This section shows how to search a set of 12 crystals of three elements for an effective hole mass of 0.72 mₑ, within 0.05 mₑ. The effective hole mass of each candidate is calculated in turn with LDA in SIESTA. All structures had been relaxed beforehand, using PBEsol.

The following table gives the minimum direct gap for every candidate. These values were obtained in earlier calculations.

```
candidate          minimum direct gap (eV)
Si3GeO8 (C2/m)                       3.680
ZnPbSe2 (P3m1)                       1.373
Zn3PbTe4 (P6_3mc)                    1.132
Zr2HfO6 (P-3m1)                      3.618
Si2PbC3 (P6_3mc)                     1.494
B3P2N (Imm2)                         0.993
InAlN2 (P3m1)                        1.093
InSbSe3 (Cc)                         1.025
RbInS2 (I-42d)                       1.826
TiSi3O8 (R-3m)                       4.277
ZrHfO4 (Pmmm)                        3.442
Zn8TeSe7 (R3m)                       0.429
```

Within crystals of three elements, earlier results show that the effective hole mass is mostly larger when the minimum direct gap is larger. This observation guides the choice that follows. A first calculation is made for TiSi3O8. The result is 1.45 mₑ. This is too high, so we next choose a crystal with a smaller minimum direct gap: RbInS2, whose minimum direct gap is 1.826 eV. It gives 0.74 mₑ. This crystal therefore meets the target of 0.72 mₑ, and the search is complete. It took two runs.